**Finding a target band gap among crystals that contain carbon**

Which of these 10 crystals that contain carbon has a band gap of 7.154 eV, within 0.200 eV? To find out, we calculate the band gap candidate by candidate, with PBE0@PBE in GPAW 26.7.0. The crystal structures used here had been relaxed beforehand with PBEsol.

We already know the mean atomic mass of each crystal, and the table gives these values.

```
candidate  structure  mean atomic mass (u)
GeC2O6          C222                 21.41
Na4SiCS6          C2                 27.03
GeC3O8            C2                 19.72
ZrC           P6_3mc                 51.62
CaCN2           R-3m                 20.03
Si2SnC3        I-4m2                 35.15
Li4SiCS6          C2                 21.68
MgCO3           R-3c                 16.86
GeCS4            I-4                 35.48
SiC5N8           I-4                 14.30
```

For crystals that contain carbon, earlier results suggest a simple trend: the mean atomic mass and the band gap tend to move in opposite directions, so a higher mean atomic mass mostly means a smaller band gap. We let this trend guide the search.

The first candidate is GeCS4, and its band gap comes out as 3.391 eV. We are below the target, and a crystal with a lower mean atomic mass comes next: MgCO3, at 16.86 u. Its result is 7.972 eV. A linear estimate gives a mean atomic mass of about 20.18 u. Among the remaining candidates, CaCN2 comes closest at 20.03 u. It gives 5.610 eV. From a linear estimate based on the last two runs, the target should lie at a mean atomic mass near 17.96 u. The closest candidate left is GeC3O8, with 19.72 u. Its result is 7.148 eV. The result lies within the tolerance, which makes this the crystal sought. No further candidates need to be checked.